Identifying a crystal among crystals of space group Amm2 that contain oxygen with a required effective electron mass

Which of 12 crystals of space group Amm2 that contain oxygen has an effective electron mass of 0.75 mₑ, within 0.02 mₑ? The effective electron mass is calculated for one candidate at a time with LDA in SIESTA.

For each candidate, the band gap has already been calculated. These values are as follows.

| candidate | band gap (eV) |
|---|---|
| Na3TaNb2O9 | 1.87 |
| Nb2SbO7F | 0.61 |
| SrCaTi2O6 | 1.94 |
| Ba2TiSnO6 | 2.06 |
| Zr3HfO8 | 3.96 |
| Zr3GeO8 | 2.39 |
| CaZn3O4 | 1.38 |
| MgZn2CdO4 | 0.78 |
| Mg3CdO4 | 1.74 |
| Ba2ZrTiO6 | 2.63 |
| Zr3TiO8 | 2.70 |
| NbSb2AsO10 | 1.17 |

Among crystals of space group Amm2 that contain oxygen, a larger band gap has in earlier results mostly gone together with a larger effective electron mass. The search makes use of this tendency.

Calculation begins with NbSb2AsO10, which gives 0.44 mₑ. Since the value falls short of the target, the next candidate has a larger band gap. This is Zr3GeO8 (2.39 eV), which yields 0.74 mₑ. With this result inside the tolerance, the crystal is identified and the search stops.